The task: find the biaxial strain in the (0001) plane that gives MnTl4SnF12 (R-3m) a strain normal to the plane of 1.2 %, within 0.1 %. We calculate with PBEsol in VASP. We can run the calculation only at -1, -0.5, +0.5 and +1 %.

We begin with +0.5 %. This gives -0.6 %. Here a crystal that is stretched in a plane usually gets thinner across it. Our result is too low, so -1 % is the sensible next step. It yields 1.2 %. The search ends here. -1 % gives 1.2 %, which meets the target of 1.2 %.